This report tracks a search: we vary the biaxial strain in the (001) plane for SiGe3Sn2N8 (Cm) until its band gap reaches 0.981 eV within 0.007 eV, calculating with PBEsol in the unnamed code. We restrict the search to 0, +0.5, +1 and +1.5 %, since the setup allows runs at these settings only.

The first result is 1.132 eV, at 0 %. At the outermost setting the first run gives a value that is too high. The remaining candidates all lie on one side, and the next run, with +1 %, gives 1.041 eV.

The last two runs define a straight line that meets the target at roughly +1.66 %. We take +1.5 %, the nearest available setting, and obtain 0.985 eV. The result matches 0.981 eV within the tolerance, and the search stops after three runs.